This section seeks the biaxial strain in its plane for which WMoO6 (single layer) attains a minimum direct gap of 1.75 eV, allowing a deviation of 0.02 eV. The minimum direct gap is calculated with HSE06 using VASP 6.6.1. The crystal structures used in these calculations had previously been relaxed with PBE. Runs were possible at -3, -1.5, 0, +1.5 and +3 % only, and the discussion below is confined to these settings.

As a starting point, the calculation at -3 % gives 2.08 eV. The value obtained at the extreme setting used first is too high. This leaves only the settings on one side to be examined, beginning with -1.5 %, for which the calculation gives 1.99 eV.

A linear estimate based on the last two runs places the target near +2.5 %. The closest setting that can be used is +3 %, and there the result is 1.60 eV. Linear estimation from the two latest runs suggests a setting of about +1.3 %. The nearest available choice, +1.5 %, is calculated next and yields 1.74 eV. This is sufficiently close to the target value of 1.75 eV, and the search ends here.

In summary, the complete sequence of runs is set out in the following table.

```
strain (%)  minimum direct gap (eV)
-3                             2.08
-1.5                           1.99
3                              1.60
1.5                            1.74
```